At which pressure does the lattice parameter c of Ge7TeSe6 (C2/m) come to 9.67 Å, within 0.01 Å? Calculations with r2SCAN, performed in GPAW, are used to answer this. Calculations are available only at the following settings: 0, 1.5, 3 and 4.5 GPa.

The search begins at 0 GPa, which gives 9.79 Å.

At this stage the result is too high. It is known that pressure usually shortens the lattice parameters. The search therefore moves to 1.5 GPa, where the value is 9.71 Å.

The last step went in the right direction but not far enough. The next run, at 3 GPa, gives 9.64 Å.

The search ends without a setting that satisfies the tolerance. Between the adjacent settings 1.5 GPa and 3 GPa the result crosses 9.67 Å, but neither value is close enough. Of the two, 3 GPa comes closest with 9.64 Å. Interpolating linearly, the target would be reached at about 2.4 GPa.